**Finding the biaxial strain in its plane that gives TiSn2Se6 (single layer) the wanted work function**

Using PBEsol in VASP 6.6.1, we look for the biaxial strain in its plane at which the work function of TiSn2Se6 (single layer) equals 5.894 eV to within 0.010 eV. Keep in mind that calculations are available only at 0, +1, +2 and +4 %, so the answer has to be one of these settings.

The calculation at 0 % comes out at 5.700 eV. A value that is too low at an extreme setting leaves only one direction open. Accordingly, +2 % was examined next, and it gave 5.819 eV. A linear estimate from the last two points puts the target near +3.3 %. We take the closest setting, +4 %, and obtain 5.896 eV. The target is met within the tolerance, and the search is complete.